Tuning the uniaxial stress of Al4CoNi2Cu (Pmmm) by strain along [010] under uniaxial stress

We looked for the strain along [010] under uniaxial stress at which the uniaxial stress of Al4CoNi2Cu (Pmmm) comes to 1.424 GPa, allowing a tolerance of 0.200 GPa. Each run used PET-OMat-S in UPET 0.3.1. Calculations are available only at the following settings: -2, -1, +1 and +2 %.

At +1 %, the starting point, the result is 0.758 GPa. The value so far is too low. Since more stretching needs more tensile stress, the next setting to try is +2 %, which gives 1.401 GPa. That is close enough to the target of 1.424 GPa, and the search ends.